**Tuning the minimum direct gap of Ga2AsP (Cmm2) by strain along [100] under uniaxial stress**

Using GPAW 26.7.0 with GLLB-SC, runs at several values of the strain along [100] under uniaxial stress are made until the minimum direct gap of Ga2AsP (Cmm2) is within 0.01 eV of 1.79 eV. The crystal structures were relaxed with PBEsol before these calculations. Runs are available only at the following settings: -3, -2, -1 and 0 %.

The search starts at 0 %, which gives 1.95 eV. A first run at the edge of the range gave too high a value. There is nothing further out to try, so the search moves inward to -2 %, which yields 1.88 eV. That moved in the right direction, though not far enough. The next run, at -3 %, gives 1.79 eV. That is within the tolerance of the target, so the search ends after three runs in total.